The aim is to find the share of Sc replaced by Y that brings the density of Sc3Ga2InN6 (Cm) to 6.339 g/cm³ within 0.030 g/cm³, using r2SCAN calculations performed in the unnamed code. The available runs are restricted to the settings 0, 33.3, 66.7 and 100 %.

At 33.3 %, the first run yields 6.171 g/cm³. This is below the target, and a single run does not show in which direction to move. A second run is therefore made at 66.7 %. It gives 6.335 g/cm³. The value is within the tolerance of the target, so the search stops here, after two runs in total.